For W3MoSi4Ge4 (I4mm), the share of Si replaced by In is sought at which the lattice parameter c equals 16.0762 Å within a tolerance of 0.0300 Å. The lattice parameter c is calculated with r2SCAN using the unnamed plane-wave code. Calculations are available only at 0, 5, 12.5 and 25 %.

At 0 %, the starting point, the calculation gives 15.9906 Å. A value that is too low at the very edge of the range leaves only one direction open. Accordingly, 12.5 % is tried next, with a result of 16.2047 Å.

A straight line through the two most recent results suggests the target near 5.0 %. The closest available setting is at 5 %, and there the value is 16.0803 Å. The value is thus close enough to the target of 16.0762 Å, and the search concludes.